Which pressure gives SrTiSeO2 (Pmm2) a lattice parameter b of 4.77 Å within 0.01 Å? Calculations with LDA in the unnamed code answer this. No settings other than 0, 2.5, 5 and 7.5 GPa can be run.

Starting from 0 GPa gives 4.80 Å. The search moves to 5 GPa, because the value is too high and pressure usually shortens the lattice parameters. The result there is 4.74 Å.

The last two runs, joined by a straight line, point to about 2.5 GPa. At 2.5 GPa, the nearest setting available, the result is 4.77 Å. That matches the target of 4.77 Å within the tolerance, and the search stops here.

Below is a list of all runs, from first to last.

```json
[
  {"pressure (GPa)": 0, "b (Å)": 4.80},
  {"pressure (GPa)": 5, "b (Å)": 4.74},
  {"pressure (GPa)": 2.5, "b (Å)": 4.77}
]
```